Which of the 11 films with (110) faces that contain nickel has a density of states near the Fermi level of 1.55 states/eV per atom? A result within 0.04 states/eV per atom is accepted, and the density of states near the Fermi level is obtained for each candidate separately from PBEsol calculations in Quantum ESPRESSO. The mean nearest-neighbour distance of each candidate is known from earlier calculations and is listed in the table below.

| candidate | crystal structure | film | mean nearest-neighbour distance (Å) |
|---|---|---|---|
| Ti3Co2NiSi3(110) | Amm2 | 3.5 Å | 2.3236 |
| CoNiSiGe(110) | Pmc2_1 | 8.4 Å | 2.2499 |
| AlCoNiRu(110) | F-43m | 4.1 Å | 2.4345 |
| Fe2CoNi(110) | P4/mmm | 6.1 Å | 2.3775 |
| MnAlNi2(110) | Heusler | 8.1 Å | 2.4264 |
| FeCo2Ni(110) | P4/mmm | 3.5 Å | 2.3397 |
| CoNiPt2(110) | Pmmm | 4.3 Å | 2.5308 |
| Ni2SiGe(110) | Pmc2_1 | 8.7 Å | 2.2779 |
| CoNi(110) | P4/mmm | 5.1 Å | 2.3989 |
| AlNiCuRh(110) | Pmm2 | 8.6 Å | 2.5005 |
| FeNiB2(110) | Amm2 | 5.2 Å | 1.9225 |

Among films with (110) faces that contain nickel, a larger mean nearest-neighbour distance has mostly been found to go with a higher density of states near the Fermi level. The choice of candidates is guided accordingly. The first candidate chosen is AlCoNiRu(110). Its density of states near the Fermi level is calculated as 1.28 states/eV per atom. The value lies below the target. A candidate with a larger mean nearest-neighbour distance is therefore needed, and CoNiPt2(110), with 2.5308 Å, is calculated, giving 1.52 states/eV per atom. This result is within the tolerance of the target, so the search among the crystals is complete.